This section determines, by calculation with r2SCAN in VASP, the pressure that gives TiSiO4 (P-3m1) a lattice parameter a of 5.2891 Å to within 0.0070 Å. At settings other than 0, 2, 4, 6 and 8 GPa, no runs could be done.

Starting at 4 GPa, one obtains 5.3516 Å. It is known that pressure usually shortens the lattice parameters. With the current value too high, the search therefore moves to 6 GPa, where the result is 5.3182 Å. By a linear estimate based on the last two runs, the target lies at about 7.7 GPa. The next run is therefore at 8 GPa, with the result 5.2861 Å. Since this value satisfies the tolerance, the search terminates after three runs.

The runs are summarized below in the order in which they were performed.

```
pressure (GPa)   a (Å)
4               5.3516
6               5.3182
8               5.2861
```